**The minimum direct gap of Mg3H4O5 (P-3m1) as a function of strain along [1-100] under uniaxial stress**

The aim is the strain along [1-100] under uniaxial stress that brings the minimum direct gap of Mg3H4O5 (P-3m1) to 4.723 eV within 0.007 eV. The calculations use r2SCAN+rVV10 in VASP. The crystal structures had been relaxed with r2SCAN+D3(BJ) before these calculations. Calculations are available only at -2, -1, 0, +1 and +2 %.

Starting at 0 %, we obtain 4.845 eV. A single run leaves the direction open, and the value is above the target. We therefore calculate at -1 % as well and obtain 4.858 eV.

We reverse direction to +1 %, since the previous step led away from the target. This gives 4.788 eV. A straight line through the two most recent points meets the target near +2.9 %. The run at +2 %, the nearest possible setting, yields 4.728 eV. With this, the search for 4.723 eV is complete after four runs.